### Au6GeSn (Pmm2): finding the biaxial strain in the (001) plane that gives the wanted density

At which biaxial strain in the (001) plane does the density of Au6GeSn (Pmm2) reach 16.026 g/cm³, within 0.009 g/cm³? I answered this with PBEsol calculations in the unnamed code. The only settings available for runs are -2.4, -1.6, -0.8 and 0 %.

I began with 0 % and got 15.957 g/cm³. The result so far is too low. Since stretching a crystal usually lowers its density, I moved to -0.8 %, which gives 16.026 g/cm³. This lies within the tolerance, which ends the search after two runs.